Our task is to find, among 12 crystals that contain lithium, a crystal with a band gap of 2.30 eV, within 0.09 eV. Each candidate is calculated in turn with PBEsol, using Quantum ESPRESSO. The table below gives the formation energy of every candidate, taken from earlier calculations.

| candidate | formation energy (eV/atom) |
|---|---|
| Li2Ta2PbO7 (I4/mmm) | -2.50 |
| Li2ZrF6 (P-31m) | -3.48 |
| LiAgCS3 (Cc) | -0.21 |
| LiAu2N (P4/mmm) | 0.26 |
| LiAlAuPb (F-43m) | -0.02 |
| KLiTaNbSe6 (R3) | -0.74 |
| Li2FeO2 (P-3m1) | -1.48 |
| NaLiZn3Te4 (P-43m) | -0.48 |
| KLiBi2O6 (R3) | -1.12 |
| Li2AgN (P4/mmm) | -0.14 |
| Li2AlAg (F-43m) | -0.26 |
| Li2AuCl3 (P-3m1) | -1.14 |

Earlier results for crystals that contain lithium show that those with a higher formation energy mostly have a smaller band gap, and this guides our choice among the candidates. The first candidate is LiAu2N, and the calculation gives a band gap of 0.00 eV. Since the value is too low, the search turns to a lower formation energy, choosing KLiBi2O6 (-1.12 eV/atom). It gives 0.31 eV. As the last result is too low, we pick Li2FeO2, whose formation energy of -1.48 eV/atom is lower, and find 0.00 eV. The rule of thumb fails for Li2FeO2, whose result lies further from the target, and this reminds us that the formation energy is not the only influence. We carry on with the search. To raise the result, a candidate with a lower formation energy is selected: Li2Ta2PbO7 (-2.50 eV/atom), giving 2.25 eV. The result lies close enough to the target of 2.30 eV, and this crystal is therefore the one sought.